Using SCAN in VASP, we calculate the effective electron mass of 9 crystals of space group R-3m that contain oxygen one by one until a value of 0.307 mₑ, within 0.020 mₑ, is found. For each candidate, the band gap from earlier calculations is given in the table below.

\begin{tabular}{lr}
\hline
candidate & band gap (eV) \\
\hline
ZrHfO4 & 3.965 \\
InCuO2 & 0.665 \\
AlCuO2 & 2.252 \\
B6O & 2.146 \\
RbBiO2 & 0.935 \\
GaCuO2 & 1.243 \\
InAgO2 & 0.652 \\
CuScO2 & 2.493 \\
ScAuO2 & 2.033 \\
\hline
\end{tabular}

For crystals of space group R-3m that contain oxygen, earlier results indicate that the effective electron mass is mostly larger when the band gap is larger. The search makes use of this.

For AlCuO2, the first candidate, the effective electron mass comes out as 0.724 mₑ.

The result lies above the target. Moving to a smaller band gap, we calculate InAgO2 (band gap 0.652 eV) and find 0.317 mₑ.

The search thus ends with this crystal, which meets the target within the tolerance.